**The share of K replaced by Na at which KHS (Pmc2_1) reaches a target band gap**

We search for the share of K replaced by Na that sets the band gap of KHS (Pmc2_1) to 3.54 eV within 0.01 eV. Each run uses r2SCAN in VASP. All structures had been relaxed with PBEsol before these calculations. Calculations are available only at 0, 25, 75 and 100 %.

The first run, at 0 %, gives 3.47 eV. The first run used a setting at one end of the range and gave a value that is too low. Only settings on one side remain. The next run therefore uses 75 %, which gives 3.55 eV. The search is complete after two runs, as this result lies within the tolerance.